To find the biaxial strain in the (100) plane that brings the volume per atom of SiGe7 (Pmm2) to 21.710 Å³ (within 0.100 Å³), a series of Tersoff calculations was run in LAMMPS. Runs are available only at -3, -1.5, 0, +1.5 and +3 %.

A first calculation at 0 % returns 22.277 Å³. So far the value is too high, and stretching a crystal usually gives it more volume. On that basis -3 % is next. Outcome: 21.268 Å³. A straight line through the last two runs reaches the target at about -1.7 %. The nearest available setting is -1.5 %, which gives 21.763 Å³. That is within tolerance of the target, so the search stops here.

The table below gives every run from this memo, in order of execution.

| strain (%) | volume per atom (Å³) |
|---|---|
| 0 | 22.277 |
| -3 | 21.268 |
| -1.5 | 21.763 |